At what biaxial strain in the (001) plane does Co3Ir (Cmmm) reach a density of 13.07 g/cm³, to within 0.06 g/cm³? I run PBEsol calculations in the unnamed plane-wave code to answer that. The available runs cover -3, -1.5, 0, +1.5 and +3 %, with nothing in between.

My first run is at 0 %. It gives 13.35 g/cm³. At this point the result is too high, and stretching a crystal usually lowers its density. That points to +3 %, and the run there gives 12.79 g/cm³. A straight line through the last two results points to about +1.5 %. I run +1.5 %, the closest setting available, and it gives 13.07 g/cm³. This lies within the tolerance, so I stop the search.